**Adjustment of pressure to reach a prescribed mean nearest-neighbour distance for SiGe (zinc blende)**

For SiGe (zinc blende), the pressure giving a mean nearest-neighbour distance of 2.3842 Å within 0.0020 Å is located with r2SCAN calculations in the unnamed plane-wave code. Only 0, 2, 4 and 6 GPa are supported as settings for new runs.

The first run, at 0 GPa, gives 2.4011 Å. It is known that pressure usually brings the atoms closer together. With the current value too high, 4 GPa was therefore chosen next, and 2.3670 Å was obtained. Linear estimation from the last two runs gives about 2.0 GPa. The run is made at 2 GPa, the closest available, with the result 2.3833 Å. The target of 2.3842 Å is thus met within the tolerance, and the search is concluded after three runs.

A complete list of the runs, in chronological order, is given below.

```
pressure (GPa)  mean nearest-neighbour distance (Å)
0                                            2.4011
4                                            2.3670
2                                            2.3833
```